Finding the strain along [001] under uniaxial stress that gives LaC2 (I4/mmm) the wanted volume per atom

Question: at which strain along [001] under uniaxial stress does LaC2 (I4/mmm) reach a volume per atom of 16.346 Å³, to within 0.020 Å³? The answer comes from WC calculations run in SIESTA. Runs exist for -0.8, 0, +0.8 and +1.6 % and for no other settings.

The first run, at 0 %, gives 16.441 Å³.

The value so far is too high. Since stretching a crystal usually gives it more volume, the next setting to try is -0.8 %, which gives 16.336 Å³. That is within the tolerance, so the search stops here.